This page records a search for the biaxial strain in the (110) plane at which the in-plane stress of C (diamond) comes to -42.9 GPa, with a tolerance of 4.0 GPa. All runs use LCBOP in LAMMPS 22 Jul 2025. The runs are restricted to -3, -1.5, +1.5 and +3 %. No other settings can be used.

Starting at +3 %, the result is 31.6 GPa. The value so far is too high. Since more stretching needs more tensile stress, the next run moves to -1.5 %, which gives -20.5 GPa. Drawing a straight line through the last two results puts the target at roughly -3.4 %. We therefore run at -3 %, the closest setting available, and get -45.4 GPa. The result lies within the tolerance, which ends the search after three runs.